### Candidates among crystals that contain phosphorus with a prescribed formation energy

Sought: a crystal among 13 crystals that contain phosphorus whose formation energy is −0.3178 eV/atom, within 0.0100 eV/atom. The formation energy is obtained with PBE+D3 in GPAW, for one candidate at a time.

Below, the mean atomic mass, already known for every candidate, is listed.

| candidate | mean atomic mass (u) |
|---|---|
| AlGa4P5 (Imm2) | 46.1 |
| GaP (zinc blende) | 50.3 |
| Ga4SbAs2P (Pm) | 72.7 |
| InBPN (R3m) | 42.7 |
| Al2AsP (P3m1) | 40.0 |
| Al3SbP2 (P3m1) | 44.1 |
| In4SbAs2P (Pm) | 95.2 |
| In2SbP (P-4m2) | 95.6 |
| MgZnPI (P3m1) | 61.9 |
| Al4SbAs2P (Pm) | 51.3 |
| Ga3InP4 (P-43m) | 56.0 |
| Al3AsPN (P3m1) | 33.5 |
| Ga2SbP (P-4m2) | 73.0 |

Earlier results for crystals that contain phosphorus show that those with a higher mean atomic mass mostly have a higher formation energy. This was used to guide the choice of candidates.

1. The calculation for the first candidate, Al2AsP, yields −0.5482 eV/atom.
2. The last value lies below the target. Moving to a higher mean atomic mass, Ga2SbP (73.0 u) is calculated, and −0.2388 eV/atom is obtained.
3. A straight line through the last two results puts the target at a mean atomic mass of about 64.6 u. Of the remaining candidates, MgZnPI comes closest (61.9 u), and it gives −0.5082 eV/atom.
4. The straight line through the two latest results indicates a mean atomic mass of about 69.7 u. Among those left, Ga4SbAs2P (Pm), at 72.7 u, is nearest. It yields −0.2992 eV/atom.

Outcome of the search: no match found. The interval from 61.9 u to 72.7 u in mean atomic mass was pointed to by the data and by the selection rule, and no untried candidate is located there. The closest value, −0.2992 eV/atom, belongs to Ga4SbAs2P (Pm).